The question is at which share of Al replaced by Ga the extinction coefficient at 589 nm of Al4C3 (R-3m) reaches 0.07, within 0.02. I answered it with r2SCAN calculations in VASP. Runs are limited to 0, 25, 62.5 and 87.5 %, and no other settings are available.

The first setting tried is 0 %, which gives 0.00.

Since the first run used an extreme setting and its value was too low, the search can only move one way from there. The next run, with 62.5 %, gave 0.04.

That was a step in the right direction but too small. At 87.5 %, further on, the result is 0.13.

That's where the search stops, with no setting inside the tolerance. The target, 0.07, lies between what 62.5 % and 87.5 % give, and those two are neighbours. 62.5 % is the closer of the pair at 0.04, and linear interpolation puts the crossing near 71 %.